This section describes a search among 14 crystals of four elements for a band gap of 3.49 eV, allowing 0.10 eV. Candidates are calculated one at a time with LAK in VASP. These calculations start from structures relaxed with r2SCAN, not with the method used for the properties themselves. The mean atomic mass of each candidate is already known and is listed in the table below.

| candidate | mean atomic mass (u) |
|---|---|
| Zn2Cd3HgSe6 (Cm) | 95 |
| LaLuSc2O6 (P4/mmm) | 50 |
| AlInSbAs (Pmn2_1) | 85 |
| Hf2SiSnO8 (Pmmm) | 53 |
| MnInAsSe (R3m) | 81 |
| SrCa3Zn2N4 (Amm2) | 39 |
| In4As2PN (R3m) | 82 |
| NbInCS (R3m) | 63 |
| KLiSn4Cl10 (I422) | 55 |
| ScGaAg2S4 (I-42m) | 57 |
| Zn2CdHg3O6 (P3m1) | 78 |
| Al3AsPN (Imm2) | 33 |
| Ta3Nb3As5P (Cm) | 102 |
| Si4Ge4PbC (Imm2) | 62 |

To guide the choice, we rely on earlier results for crystals of four elements: in these, a higher mean atomic mass is mostly found together with a smaller band gap.

For Zn2Cd3HgSe6, the first candidate, the calculation yields 1.12 eV.

To raise the value, the next candidate is KLiSn4Cl10, with a lower mean atomic mass, namely 55 u. Its result is 3.51 eV.

This is close enough to the target of 3.49 eV, so this is the crystal we set out to find.